We want the lattice parameter a of GaTlTe2 (I4/mcm) to come to 7.94 Å, give or take 0.02 Å, by changing the share of Te replaced by Se. Each run is a calculation with PBEsol in the unnamed code. Only the following settings are available for runs: 0, 25, 50, 75 and 100 %.

We begin at 50 % and obtain 8.20 Å. We are above the target and do not yet know in which direction the value falls, so a second run is made at 0 %. It yields 8.35 Å. We moved away from the target, so the next run is at 100 %, on the opposite side. It gives 7.95 Å. That is within the tolerance, and the search is complete.